A hunt through crystals of space group Amm2 for a given effective hole mass

The search covers 11 crystals of space group Amm2. The goal is an effective hole mass of 1.813 mₑ, within 0.050 mₑ. One by one, candidates get a PBE calculation in CP2K 2026.2. Past calculations have worked out the minimum direct gap for each of these crystals. The table below collects them.

| candidate | minimum direct gap (eV) |
|---|---|
| ZrHf2Pb3O9 | 2.766 |
| TiGe2SnO6 | 1.714 |
| NaZr2BiO6 | 3.691 |
| LaNbPb2O6 | 2.872 |
| CaTi2SnO6 | 1.898 |
| TiGeO3 | 2.407 |
| KScZr2O6 | 3.619 |
| CaTi2PbSeO5 | 1.192 |
| KScTi2O6 | 3.142 |
| Ba2NbSbO6 | 1.023 |
| Li2NbSbO6 | 1.227 |

Among crystals of space group Amm2, a larger minimum direct gap mostly goes with a larger effective hole mass, according to earlier results. The search uses this to pick the next candidate.

First up is TiGe2SnO6, with an effective hole mass of 0.904 mₑ.

To bring the value up, we need a larger minimum direct gap. KScTi2O6 has 3.142 eV and gives 1.723 mₑ.

A linear estimate puts the ideal minimum direct gap at about 3.299 eV. Among those left, KScZr2O6 is nearest with 3.619 eV. It gives 1.831 mₑ.

The result is within the tolerance of the target value. This crystal is the answer.